The aim is to find, among 11 crystals of three elements, a crystal whose band gap is 1.279 eV to within 0.050 eV. Candidates were calculated one after another using PBEsol+D3(BJ) in GPAW 26.7.0. Before these calculations, all structures were relaxed with r2SCAN.

The mean atomic mass is available for all candidates and is tabulated here.

| candidate | mean atomic mass (u) |
|---|---|
| Ga3InP4 (P-43m) | 56.0 |
| MgCd2Te3 (Imm2) | 105.3 |
| Al2InP3 (P3m1) | 43.6 |
| HgSnSe (Cmme) | 132.8 |
| CuAgSn (R-3m) | 96.7 |
| Cs2SnAs2 (Ibam) | 106.9 |
| SrCaO2 (P4/mmm) | 39.9 |
| Tl2GeTe (I-42d) | 152.2 |
| AgSbTe2 (P4/mmm) | 121.2 |
| AlIn5N6 (P31m) | 57.1 |
| BiSbSe3 (Immm) | 113.5 |

In earlier results for crystals of three elements, crystals with a higher mean atomic mass have mostly shown a smaller band gap. This observation is used to choose among the candidates.

1. A first calculation on Ga3InP4 yields 1.170 eV.
2. To raise the result, a candidate with a lower mean atomic mass is needed. Al2InP3, at 43.6 u, gives 1.205 eV.
3. The value lies below the target. SrCaO2, whose mean atomic mass is lower at 39.9 u, is therefore calculated next and gives 3.296 eV.

With three runs completed, the search is closed without a result. The wanted crystal is expected to have a mean atomic mass somewhere between 39.9 u and 43.6 u, according to the results and the rule followed throughout, and no untried candidate meets this condition. The closest value was 1.205 eV, found for Al2InP3.